**Looking through copper-doped crystals that contain iron for a given change in volume per atom**

I want to find which of 12 copper-doped crystals that contain iron has a change in volume per atom of 0.5 %, within 0.1 %. I calculate the change in volume per atom one candidate at a time with PBE in VASP 6.6.1. The distance to the site's neighbours of each candidate is known from earlier calculations:

```
candidate  crystal structure                      defect  mean distance to neighbours (Å)
Mg3FeB8                 Cmmm  Cu-doped, cell of 24 atoms                            2.429
Fe3Co2Ni              P4/mmm  Cu-doped, cell of 24 atoms                            2.487
FeNiSi4                 R-3m  Cu-doped, cell of 24 atoms                            2.405
Li2FeCoP2              P-4m2  Cu-doped, cell of 24 atoms                            2.693
Fe                       bcc  Cu-doped, cell of 32 atoms                            2.475
FeNiB                   Amm2  Cu-doped, cell of 24 atoms                            2.496
FeNiB2                  Amm2  Cu-doped, cell of 24 atoms                            2.199
Fe7Ni                  Im-3m  Cu-doped, cell of 32 atoms                            2.477
Fe6NiPt                Fm-3m  Cu-doped, cell of 32 atoms                            2.610
Sr2MnFeO6              Fm-3m  Cu-doped, cell of 40 atoms                            2.010
Li3FeN2                 Ibam  Cu-doped, cell of 24 atoms                            2.276
FeNi3             Cu3Au type  Cu-doped, cell of 32 atoms                            2.522
```

For copper-doped crystals that contain iron, earlier results suggest that the change in volume per atom is mostly smaller when the distance to the site's neighbours is larger. I pick the next candidate with this in mind. For Cu-doped FeNiB2, the first candidate, I get 0.9 %. The result is too high. Next is Cu-doped FeNiSi4, whose distance to the site's neighbours is larger at 2.405 Å, and it gives 1.3 %. With Cu-doped FeNiSi4 the value went the wrong way, contrary to the rule of thumb. The distance to the site's neighbours alone does not decide it, and I go on. To bring the value down I go to a larger distance to the site's neighbours: Cu-doped FeNi3 at 2.522 Å gives -0.2 %. The last two results define a straight line that reaches the target at a distance to the site's neighbours of about 2.467 Å. Of the candidates not yet calculated, Cu-doped Fe (2.475 Å) is closest, and its result is 0.6 %. The result is close enough to 0.5 %, which makes this the crystal I was after.